The goal is a volume per atom of 19.275 Å³ for BaCoSeO (Cmcm), within 0.060 Å³. The setting varied is the biaxial strain in the (001) plane. Calculations use PBEsol in VASP 6.6.1. Calculations are restricted to the settings -1.2, 0, +1.2 and +2.4 %.

The starting setting is 0 %. The calculated value there is 19.711 Å³. The value so far is too high. Since stretching a crystal usually gives it more volume, the next setting is taken from the side this points to. That setting is -1.2 %. It gives 19.312 Å³. This value lies within the tolerance. The search is complete after two runs.